Strain along [001] under uniaxial stress needed for a chosen mean nearest-neighbour distance in ZrTi3Si4Ge4 (C2)

The mean nearest-neighbour distance of ZrTi3Si4Ge4 (C2) should come to 2.5858 Å, give or take 0.0020 Å. We vary the strain along [001] under uniaxial stress and compute the mean nearest-neighbour distance with PBE in CP2K. The search is limited to -1, -0.5, 0, +0.5 and +1 %. Runs at other settings are not possible.

Starting at -1 % yields 2.5824 Å.
The current value is too low, and stretching a crystal usually moves its atoms apart. We therefore try -0.5 % and get 2.5899 Å.
We found no setting within the tolerance. The target of 2.5858 Å lies between the values for -1 % and -0.5 %. Of these, -1 % is closer, at 2.5824 Å. Interpolating between the two gives roughly -0.77 %.